Finding the biaxial strain in the (0001) plane at which ZnCd3Se4 (P3m1) reaches a target volume per atom

Which biaxial strain in the (0001) plane gives ZnCd3Se4 (P3m1) a volume per atom of 26.472 Å³, within 0.040 Å³? Runs with PBEsol in Quantum ESPRESSO are carried out until this is settled. Only the settings -2.25, -1.5, -0.75 and 0 % can be used in the calculations.

Starting at 0 %, the value comes out as 26.711 Å³. It is known that stretching a crystal usually gives it more volume. With the present value too high, the search therefore continues with -0.75 %, and the result is 26.488 Å³. Since this is within the tolerance, the search is complete.